Among 11 crystals of two elements, we want one whose minimum direct gap is 3.14 eV, within 0.20 eV. The minimum direct gap is calculated for each candidate in turn, with rVV10 in Quantum ESPRESSO 7.5. Earlier calculations give the following formation energy for each candidate.

```
candidate          formation energy (eV/atom)
GeTe (rock salt)                       −0.093
BN (P-6m2)                             −1.344
GeS (Cmcm)                             −0.389
MgCl2 (CdI2 type)                      −2.097
GeTe (Pnma)                            −0.098
PbSe (P6_3/mmc)                        −0.435
GeP (C2/m)                             −0.014
PbS (rock salt)                        −0.698
MoTe2 (R3m)                            −0.141
PbTe (rock salt)                       −0.409
PbBr2 (R-3m)                           −1.173
```

Earlier results for crystals of two elements show that a higher formation energy mostly goes with a smaller minimum direct gap. We use that to guide the choice.

The first candidate is BN, and its minimum direct gap comes out at 4.43 eV.

Too high. Next is PbS, whose formation energy is higher at −0.698 eV/atom, and it gives 0.42 eV.

A straight line through the last two results puts the target at a formation energy of about −1.136 eV/atom. Of the crystals left, PbBr2 comes nearest, at −1.173 eV/atom, and it gives 2.25 eV.

That wraps up the search. Going by the results so far and the rule we used to guide it, the crystal we want should have a formation energy between −1.344 eV/atom and −1.173 eV/atom, but none of the untried candidates falls in that range. The closest result was PbBr2's, at 2.25 eV.